Calculations with PBE+D4 in CP2K 2026.2 are used, one candidate at a time, to find which of 8 crystals of space group P4/nmm reaches a formation energy of -0.624 eV/atom, allowing 0.010 eV/atom.

Values of the volume per atom from earlier calculations are available for all candidates and are shown below.

\begin{tabular}{lr}
\hline
candidate & volume per atom (Å³) \\
\hline
MgAuBi & 23.89 \\
Sb2Te2O & 26.25 \\
LiMgBi & 23.36 \\
Sb2S2O & 20.10 \\
AgBiTeO & 21.13 \\
Sb2Se2O & 22.13 \\
NaBiTeO & 22.76 \\
InBiTeO & 24.09 \\
\hline
\end{tabular}

Within crystals of space group P4/nmm, previous results suggest that a larger volume per atom usually comes with a higher formation energy, so the volume per atom serves as a guide.

The first candidate is Sb2Te2O, with a calculated formation energy of -0.350 eV/atom. As the result is too high, the search moves to a smaller volume per atom and takes MgAuBi (23.89 Å³), which comes out at -0.196 eV/atom. The rule of thumb fails for MgAuBi, whose result lies further from the target than before. Evidently the volume per atom is not the only factor, and the search proceeds. To bring the result down, a crystal with a smaller volume per atom is needed, and AgBiTeO, with a volume per atom of 21.13 Å³, gives -0.625 eV/atom. The value is close enough to the target of -0.624 eV/atom, so the search ends with this crystal.